### Effect of thickness of a film with (311) faces on the density of states near the Fermi level of Rh (fcc)

At which thickness of a film with (311) faces does the density of states near the Fermi level of Rh (fcc) equal 1.972 states/eV per atom, within 0.020 states/eV per atom? The question is answered by PBE calculations in SIESTA 5.4.2. The crystal structures were relaxed beforehand with PBEsol, a different method from the one used for these values. No settings other than 3.4, 8, 12.5 and 17.1 Å are accessible to calculation.

A first calculation at 12.5 Å gives a value of 1.520 states/eV per atom. With the value too low and the trend unknown, the next run is placed at 8 Å, giving 1.737 states/eV per atom. The previous step fell short of the target in the correct direction. A run further on, at 3.4 Å, yields 1.966 states/eV per atom. This satisfies the tolerance. In total the search comprised three runs.

All calculations described above are summarized below in chronological order.

```
thickness (Å)  DOS within 0.2 eV of the Fermi level (states/eV per atom)
12.5                                                               1.520
8                                                                  1.737
3.4                                                                1.966
```